### Searching crystals of three elements for a target effective hole mass

Which of 11 crystals of three elements has an effective hole mass of 0.59 mₑ, within 0.05 mₑ? The effective hole mass is determined for one candidate at a time with VASP using RPBE. Structural relaxation preceded the calculations and was performed with PBE. As a starting point, the band gap of every candidate is available from earlier calculations, and these values are given in the following table.

| candidate | structure | band gap (eV) |
|---|---|---|
| SiGe5N8 | R-3m | 2.1 |
| ScAlO3 | R3c | 4.8 |
| Y2InN3 | I4/mmm | 0.9 |
| Al6As5P | P31m | 1.9 |
| Al3AsP2 | Cc | 1.6 |
| AlGaS3 | R3c | 1.5 |
| Cs5Ca2As3 | I4/mmm | 0.3 |
| SiPb2O4 | I4/mmm | 1.4 |
| HfCdO3 | Cm | 2.2 |
| LiTaO3 | R-3c | 3.3 |
| Al6AsP5 | P31m | 2.0 |

Among crystals of three elements, earlier results indicate that a larger band gap mostly goes together with a larger effective hole mass, which served as a guide in selecting the next candidate.

The first calculation, for LiTaO3, returns 1.81 mₑ. The value lies above the target, which points to a candidate whose band gap is smaller. For Cs5Ca2As3, with 0.3 eV, the result is 0.61 mₑ. As this result meets the target within the tolerance, this crystal is the one being looked for, and the search was complete after two runs.